This search looked for the biaxial strain in its plane at which GeSe (single layer) had a maximum zone-centre phonon frequency without LO shift of 237.95 cm⁻¹, within 0.80 cm⁻¹. All runs used PBE in GPAW 26.7.0. Runs could be carried out only at -3, -1.5, 0, +1.5 and +3 %.

The first run, at +1.5 %, gave 235.13 cm⁻¹.

This came out too low, but one run alone did not show the direction, so a second run followed at 0 %, giving 231.56 cm⁻¹.

A linear estimate from the last two runs put the target at about +2.7 %, so we ran at +3 %, the closest setting available. It gave 238.19 cm⁻¹.

This was within the tolerance, and the search ended there.